At which biaxial strain in the (0001) plane does the mean nearest-neighbour distance of Zr2Ti2VN5 (R-3m) reach 2.132 Å, within 0.002 Å? Calculations with PBEsol in VASP 6.6.1 answer this. Runs can only be done at -1.6, -0.8, 0, +0.8 and +1.6 %. Nothing in between is available.

The search begins at +0.8 %, with a result of 2.155 Å. We know that stretching a crystal usually moves its atoms apart. With the value so far too high, the next setting to try is 0 %. It gives 2.148 Å. A straight line through the last two runs reaches the target at about -1.83 %. The nearest available setting is -1.6 %, which gives 2.132 Å. This lies within the tolerance, and the search ends.